CsCdI2Br (Pmmm): finding the strain along [010] under uniaxial stress that gives the wanted mean nearest-neighbour distance

At which strain along [010] under uniaxial stress does the mean nearest-neighbour distance of CsCdI2Br (Pmmm) come to 3.042 Å, within 0.001 Å? We run LDA calculations in CP2K 2026.2 to find out. At present the workflow accepts just the settings -1.2, 0, +1.2 and +2.4 %.

We start at 0 % and get 3.054 Å.

The current value is too high, and stretching a crystal usually moves its atoms apart. The next run therefore uses −1.2 % and returns 3.042 Å. This lies within the tolerance, and the search closes after two runs.